# Finding a crystal with a set electron affinity among films with (11-20) faces that contain selenium

Of 12 films with (11-20) faces that contain selenium, we looked for one with an electron affinity of 4.230 eV to within 0.050 eV, calculating the electron affinity with PBEsol in GPAW for one candidate at a time. Earlier calculations had given the band gap for every candidate, as listed below.

```json
[
  {"candidate": "Y2SeC(11-20)", "crystal structure": "R-3m", "film": "7.4 Å", "band gap (eV)": 0.732},
  {"candidate": "Zn2TeSe(11-20)", "crystal structure": "R3m", "film": "8.3 Å", "band gap (eV)": 1.747},
  {"candidate": "ZnHgTeSe(11-20)", "crystal structure": "R3m", "film": "6.4 Å", "band gap (eV)": 1.209},
  {"candidate": "ZnCd2Te2Se(11-20)", "crystal structure": "P3m1", "film": "6.6 Å", "band gap (eV)": 1.496},
  {"candidate": "Zn3Te2Se(11-20)", "crystal structure": "P3m1", "film": "8.4 Å", "band gap (eV)": 1.737},
  {"candidate": "Zn5Si5Se2C5S3(11-20)", "crystal structure": "–", "film": "8 Å, Se at the surface", "band gap (eV)": 0.806},
  {"candidate": "GaCuSeS(11-20)", "crystal structure": "P3m1", "film": "5.8 Å", "band gap (eV)": 0.695},
  {"candidate": "YHSe(11-20)", "crystal structure": "P-6m2", "film": "5.7 Å", "band gap (eV)": 1.153},
  {"candidate": "Hg3Te2Se(11-20)", "crystal structure": "P3m1", "film": "9.1 Å", "band gap (eV)": 0.629},
  {"candidate": "MgZn2SeS2(11-20)", "crystal structure": "P3m1", "film": "7.8 Å", "band gap (eV)": 2.478},
  {"candidate": "NaInSe2(11-20)", "crystal structure": "R-3m", "film": "5.9 Å", "band gap (eV)": 0.958},
  {"candidate": "Ge2SnSe3(11-20)", "crystal structure": "P3m1", "film": "6.0 Å", "band gap (eV)": 0.403}
]
```

Among films with (11-20) faces that contain selenium, earlier results had shown that the electron affinity was mostly smaller where the band gap was larger. We used this to pick candidates.

First, Y2SeC(11-20) was calculated and gave 2.628 eV. The result was below the target, so Ge2SnSe3(11-20) came next, at a smaller band gap of 0.403 eV. It gave 4.200 eV. This crystal was the one sought, which ended the search.